## Biaxial strain in the (001) plane as a control parameter for the Fermi velocity of ZrAs (rock salt)

The aim was to identify the biaxial strain in the (001) plane at which ZrAs (rock salt) has a Fermi velocity of 7.04 ×10⁵ m/s, within 0.01 ×10⁵ m/s. To this end, PBE calculations were carried out with VASP. The search is limited to the values 0, +0.5, +1 and +1.5 %, at which calculations can be performed.

The first calculation, performed at 0 %, yielded 7.11 ×10⁵ m/s. The first run sat at the edge of the available settings and exceeded the target. The search therefore moved inward to +1 %, where the result was 6.96 ×10⁵ m/s.

A linear estimate based on the last two results places the target near +0.47 %. The closest available setting is +0.5 %, at which 7.04 ×10⁵ m/s was obtained. This result agrees with the target within the tolerance, so that no further runs were required.